**A target maximum zone-centre phonon frequency without LO shift among crystals of four elements**

The question here is which of 13 crystals of four elements has a maximum zone-centre phonon frequency without LO shift of 699 cm⁻¹, within 20 cm⁻¹. The maximum zone-centre phonon frequency without LO shift is calculated with PBEsol in the unnamed code, one candidate at a time.

Earlier calculations give the volume per atom for every candidate, as shown in the following table.

| candidate | structure | volume per atom (Å³) |
|---|---|---|
| TiMo2SnS8 | C2/m | 19.54 |
| TiAl2Mo3C2 | P3m1 | 13.09 |
| TiNbMo2N4 | P3m1 | 9.92 |
| PtIrSiGe | Pmc2_1 | 15.11 |
| Cs2PtBr3F3 | Fmm2 | 28.40 |
| AlGa2Au3O6 | C2/m | 11.65 |
| NbAlRhRu | P4mm | 14.34 |
| KNaGa2Te4 | I422 | 29.33 |
| BaZr2PbO6 | I-42m | 14.25 |
| Cd2Ge2AsP3 | C2 | 22.78 |
| WMoSi2C4 | P3m1 | 11.37 |
| NbAlPC | P3m1 | 15.84 |
| TaWCN | Pmm2 | 10.47 |

For crystals of four elements, earlier results suggest that a larger volume per atom usually comes with a lower maximum zone-centre phonon frequency without LO shift, and the search follows this. First we calculate KNaGa2Te4, which gives 223 cm⁻¹. The value lies below the target. The next candidate, TiAl2Mo3C2, has a smaller volume per atom of 13.09 Å³ and yields 695 cm⁻¹. This crystal is the one the search was for. It took two runs to find it.